Among 12 crystals of four elements, we seek one whose minimum direct gap is 1.46 eV, to within 0.09 eV. Each candidate is calculated in turn with LDA, using CP2K 2026.2. We begin from the values of mean nearest-neighbour distance found in earlier calculations, which are given for each candidate in the table.

| candidate | structure | mean nearest-neighbour distance (Å) |
|---|---|---|
| GaIn2SbP2 | Imm2 | 2.4516 |
| Ga2InAs2P | I-4m2 | 2.4347 |
| Y2ScGaN4 | R-3m | 2.2585 |
| Sc2SnPbO6 | R-3 | 2.0677 |
| AlB5P2N4 | Cm | 1.5147 |
| AlGa3In2N6 | Cm | 1.9389 |
| Ga3InSe3S | P3m1 | 2.4536 |
| InAgAsCl | P3m1 | 2.5295 |
| ScAlIn2O6 | P-6m2 | 1.9852 |
| YAlCO | P6_3mc | 1.9772 |
| Sc2AlGa3N6 | P2/m | 2.0999 |
| AlBSbP | P3m1 | 2.1406 |

Earlier results for crystals of four elements show that those with a larger mean nearest-neighbour distance mostly have a smaller minimum direct gap. This guides the choice of the next candidate. For InAgAsCl, the first candidate, the minimum direct gap is found to be 0.19 eV. The result falls short of the target. We therefore turn to AlBSbP, whose mean nearest-neighbour distance is smaller at 2.1406 Å, and obtain 1.33 eV. The last two results suggest, on a straight line, a mean nearest-neighbour distance of about 2.0963 Å. We therefore calculate Sc2AlGa3N6, whose mean nearest-neighbour distance of 2.0999 Å is the closest remaining, and obtain 1.49 eV. The result matches the target of 1.46 eV within the tolerance, so this is the crystal we were looking for.